Among 13 films that contain beryllium, we seek one with a band gap of 0.9 eV to within 0.1 eV, calculating the band gap with PBE in VASP 6.6.1 for one candidate at a time. The candidates are listed below together with their mean nearest-neighbour distance, as obtained in earlier calculations.

```
candidate        crystal structure                     film  mean nearest-neighbour distance (Å)
Be3Se2S(11-20)                   –   11 Å, S at the surface                               2.1317
BeTe(11-20)               wurtzite                   14.0 Å                               2.4163
MnBeNi4Si2(110)                  –   8 Å, Be at the surface                               2.3341
LiBeP(100)                  P4/nmm                    9.0 Å                               2.2810
Be3Se2O(11-20)                   –   11 Å, O at the surface                               1.9463
BeAlNi3Si(010)                   –  12 Å, Si at the surface                               2.3352
MgBe2Pb2S5(100)               C2/m                   12.9 Å                               2.2905
MgBe3O4(010)                    Cm                    7.1 Å                               1.6361
CaBe2CS(11-20)                P3m1                    6.9 Å                               1.9158
BeAlGaNi3(010)                   –  12 Å, Ga at the surface                               2.3576
BeSe(11-20)                      –  11 Å, Se at the surface                               2.1954
MgBeO2(11-20)                 P3m1                    7.6 Å                               1.6807
Mg6Be4Si5(110)                   –  11 Å, Be at the surface                               2.5222
```

Previous results for films that contain beryllium reveal an inverse correlation: those with a larger mean nearest-neighbour distance mostly exhibit a smaller band gap. This informs the order of evaluation.

The first candidate, MnBeNi4Si2(110), gives a band gap of 0.0 eV. The result is below the target, so BeSe(11-20), with a smaller mean nearest-neighbour distance of 2.1954 Å, is calculated next and gives 3.1 eV. A linear estimate based on the two latest results gives a mean nearest-neighbour distance of about 2.2938 Å. The closest remaining crystal, MgBe2Pb2S5(100) (2.2905 Å), yields 0.9 eV. The target is reproduced within the tolerance, and this crystal is accordingly selected.